We look for the biaxial strain in the (100) plane at which Ga8Se5S3 (Cm) has a minimum direct gap of 1.54 eV, within 0.02 eV. The runs use PBE+D3(BJ) in GPAW 26.7.0. We can only run the calculations at -3.6, -2.4, -1.2 and 0 %.

The first run, at -3.6 %, gives 1.59 eV.

After a first run at the end of the range that came out too high, only one direction is left. -2.4 % gives 1.47 eV. Neighbouring settings -3.6 % and -2.4 % bracket the target of 1.54 eV. Neither result is close enough. The nearer one is -3.6 %, with 1.59 eV. A straight line between them meets the target at about -3.1 %.